Calculations with MACE 0.3.16, using MACE-MPA-0+D3(BJ), are performed candidate by candidate in order to find which of 11 crystals of space group C2/m that contain chlorine has a maximum zone-centre phonon frequency without LO shift of 305.4 cm⁻¹, within 5.0 cm⁻¹.

Earlier calculations give the mean nearest-neighbour distance of each candidate, as listed in the table below.

| candidate | mean nearest-neighbour distance (Å) |
|---|---|
| LiBiCl4 | 2.6185 |
| ZnCd3Cl8 | 2.5791 |
| GaAgCl4 | 2.4317 |
| Mg2ZnCl6 | 2.4802 |
| Na5Br2Cl3 | 2.7989 |
| MgZnCl4 | 2.4810 |
| Bi4AsTe4Cl | 3.0536 |
| GaCuCl4 | 2.4023 |
| MgCdCl4 | 2.5378 |
| Bi4PClO4 | 2.3939 |
| ZnCdCl4 | 2.5127 |

The choice is guided by earlier results for crystals of space group C2/m that contain chlorine, in which the maximum zone-centre phonon frequency without LO shift is mostly lower where the mean nearest-neighbour distance is larger.

We begin with MgCdCl4, which gives 286.1 cm⁻¹. The value lies below the target, and MgZnCl4, whose mean nearest-neighbour distance of 2.4810 Å is smaller, is tried next. The result is 307.4 cm⁻¹. As the value lies within the tolerance of the target, this crystal is the one sought, found after two runs.